Which of 12 films that contain boron has an electron affinity of 4.60 eV, within 0.07 eV? The electron affinity is calculated with PBE in the unnamed plane-wave code, one candidate at a time. Earlier calculations give the band gap of each candidate:

\begin{tabular}{lrrr}
\hline
candidate & crystal structure & film & band gap (eV) \\
\hline
B7As2P5(110) & – & 11 Å, As at the surface & 0.33 \\
B7P5N2(110) & – & 11 Å, N at the surface & 0.39 \\
GaBP2(11-20) & P3m1 & 3.5 Å & 1.27 \\
BAs(110) & zinc blende & 15.3 Å & 0.31 \\
BAsO4(100) & I-4 & 4.6 Å & 2.76 \\
BN(11-20) & wurtzite & 6.4 Å & 3.61 \\
GaInBAs3(11-20) & P3m1 & 7.9 Å & 0.67 \\
AlBN2(010) & Pmc2\_1 & 10.1 Å & 2.13 \\
B2Te5(100) & I4/m & 16.0 Å & 0.63 \\
In2BSb2P(11-20) & P3m1 & 4.2 Å & 1.12 \\
AlBSb2(11-20) & R3m & 8.1 Å & 0.40 \\
InBP2(11-20) & P3m1 & 7.3 Å & 0.60 \\
\hline
\end{tabular}

For films that contain boron, earlier results show band gap and electron affinity mostly moving in opposite directions. A larger band gap therefore points to a smaller electron affinity.

For GaInBAs3(11-20), the first candidate, the electron affinity comes out as 4.12 eV.

A smaller band gap should raise the result, so BAs(110) (0.31 eV) follows and gives 4.78 eV.

The last two results, joined by a straight line, place the target at a band gap of about 0.41 eV. AlBSb2(11-20), at 0.40 eV, is nearest and gives 4.33 eV.

Below the target. Next is B7As2P5(110), whose band gap is smaller at 0.33 eV, giving 4.90 eV.

A larger band gap should lower the result, so B7P5N2(110) (0.39 eV) follows and gives 4.60 eV.

That matches the target of 4.60 eV, so this is the crystal sought. The search ends after five runs.